Selecting one of the crystals that contain indium by its shear modulus

The search covers 12 crystals that contain indium. The goal is a shear modulus within 2 GPa of 31 GPa, computed with SevenNet-l3i5 in SevenNet for one candidate after another.

The mean nearest-neighbour distance of every candidate is known from earlier calculations and listed below.

\begin{tabular}{lr}
\hline
candidate & mean nearest-neighbour distance (Å) \\
\hline
Na7InO4 (Cmmm) & 2.31 \\
In3Ag2AuSn2 (Pm) & 2.85 \\
Ga2InAs2P (P3m1) & 2.47 \\
KInSe2 (R-3m) & 2.95 \\
AlInAsP (P3m1) & 2.47 \\
LuAl4In3O12 (R3) & 1.95 \\
LuGa2InO6 (P-3m1) & 2.01 \\
Ga2In4As5P (Cm) & 2.56 \\
Ga2In3Sb5 (C2) & 2.75 \\
YGaIn2N4 (I-4) & 2.08 \\
GaIn5SbAs4P (Cm) & 2.61 \\
Al3GaIn2As3N3 (Cm) & 2.10 \\
\hline
\end{tabular}

The choice follows a trend from earlier results for crystals that contain indium: where the mean nearest-neighbour distance is larger, the shear modulus is mostly lower. The first candidate is In3Ag2AuSn2, with a shear modulus of 6 GPa. The result lies below the target. A crystal with a smaller mean nearest-neighbour distance comes next, Ga2In4As5P (2.56 Å), and gives 26 GPa. To raise the value, the next choice has a smaller mean nearest-neighbour distance: Ga2InAs2P, with 2.47 Å, giving 30 GPa. This crystal is the one that was looked for, so the search ends after three runs.